Finding the right strain along [100] under uniaxial stress for the density of TiTaVWC2 (Pm)

Which strain along [100] under uniaxial stress puts the density of TiTaVWC2 (Pm) at 10.63 g/cm³, allowing 0.01 g/cm³ either way? Runs with MACE-MPA-0 in MACE provide the answer. Runs were possible at a fixed set of values, namely 0, +0.75, +1.5 and +2.25 %.

A first run at 0 % returns 10.70 g/cm³.

The result is too high. Basic physics says that stretching a crystal usually lowers its density. This makes +0.75 % the sensible next setting. It returns 10.67 g/cm³.

Following a straight line through the last two points leads to about +1.75 %. The nearest setting on offer is +1.5 %, and it yields 10.63 g/cm³.

The value falls within the tolerance. With three runs, the search is complete.

For reference, the following table collects each run from the text in its original order.

| strain (%) | density (g/cm³) |
|---|---|
| 0 | 10.70 |
| 0.75 | 10.67 |
| 1.5 | 10.63 |